The biaxial strain in the (100) plane is sought at which the density of ZrHf3Se8 (C2/m) comes to 7.43 g/cm³, within 0.02 g/cm³. The density is calculated with PBE+D3(BJ) in VASP. Given: calculations can be carried out at -2, -1, 0, +1 and +2 % and at no intermediate or further setting.

First result, at 0 %, is 7.18 g/cm³. It is known that stretching a crystal usually lowers its density. With the value too low, the search moves to -1 %, which gives 7.30 g/cm³.

Estimate (straight line, last two runs): -2.1 %. Available setting closest to it: -2 %, with 7.42 g/cm³. This is within the tolerance, and the search ends.